For Co3Ni5B4 (Amm2), the pressure is sought at which the lattice parameter c equals 6.9922 Å to within 0.0030 Å. The calculations use PBE in VASP. Only the settings 0, 2, 4, 6 and 8 GPa are available for runs.

The search begins at 4 GPa, with a result of 7.0053 Å.

It is known that pressure usually shortens the lattice parameters. With the current value too high, this points to 6 GPa as the next setting, which gives 6.9901 Å.

This value meets the tolerance, and no further runs are needed.